A sequence of runs with MACE-MPA-0 in MACE is carried out to identify the strain along [010] under uniaxial stress at which the uniaxial stress of CaZr3Pb2O9 (Amm2) equals -2.4 GPa within 0.3 GPa. The settings considered here are restricted to -2, -1, +1 and +2 %.

The search is begun at -2 %, where -3.4 GPa is found. It is known that more stretching needs more tensile stress. With the current value too low, the calculation was therefore repeated at +1 %, which yielded 1.7 GPa. From a straight line through the two most recent results, the target is expected at about -1.4 %. The run is made at -1 %, the nearest available setting, and gives -1.7 GPa. No setting was found that meets the target. The results for -2 % and -1 %, which are adjacent, enclose -2.4 GPa, yet both lie outside the tolerance. The nearest value, -1.7 GPa, is obtained with -1 %, and a straight line between the two results reaches the target at roughly -1.4 %.